The question addressed here is at which biaxial strain in the (001) plane the density of MoSiC (I4mm) comes to 5.77 g/cm³ within 0.02 g/cm³. Calculations with r2SCAN in VASP provide the answer. Runs can be carried out at 0, +1, +2 and +3 %, and at no other setting.

The search begins at +3 %, where the result is 5.68 g/cm³. It is known that stretching a crystal usually lowers its density. As the result so far is too low, the search moves to +1 %, where the value is 5.88 g/cm³. By a linear estimate through the last two points, the target lies at about +2.1 %. The next run therefore uses +2 % and gives 5.77 g/cm³. This is within the tolerance, and the search ends after three runs.